# Matching the Fermi velocity to a target across crystals that contain oxygen

Among 12 crystals that contain oxygen, which reaches a Fermi velocity of 3.565 ×10⁵ m/s to within 0.100 ×10⁵ m/s? GPAW calculations with PBE+U, one candidate at a time, will tell. The calculations use structures relaxed previously with PBEsol.

The table gives the known mean atomic mass of every candidate.

\begin{tabular}{lr}
\hline
candidate & mean atomic mass (u) \\
\hline
ZnCoTeO (P3m1) & 66.98 \\
ZnCoSeO (P3m1) & 54.82 \\
PtSnO2 (R-3m) & 86.45 \\
InCuO2 (P3m1) & 52.59 \\
InCuTeO (Pmm2) & 80.49 \\
LiNiSO (R3m) & 28.42 \\
FeO (rock salt) & 35.92 \\
FeO (NiAs type) & 35.92 \\
CuBiO2 (P4mm) & 76.13 \\
ZnCuO2 (R3m) & 40.23 \\
CoPdO2 (R-3m) & 49.34 \\
CoO (rock salt) & 37.47 \\
\hline
\end{tabular}

Earlier results for crystals that contain oxygen show that those with a higher mean atomic mass mostly have a higher Fermi velocity. This guides the choice of candidates. We start with CoO and obtain 0.894 ×10⁵ m/s. Below the target. Next is CuBiO2, whose mean atomic mass is higher at 76.13 u, with a result of 5.262 ×10⁵ m/s. From the last two results, a linear estimate puts the target near a mean atomic mass of 61.11 u. The next candidate is therefore ZnCoTeO, with 66.98 u. It gives 3.545 ×10⁵ m/s. That is the crystal sought. Search complete after three runs.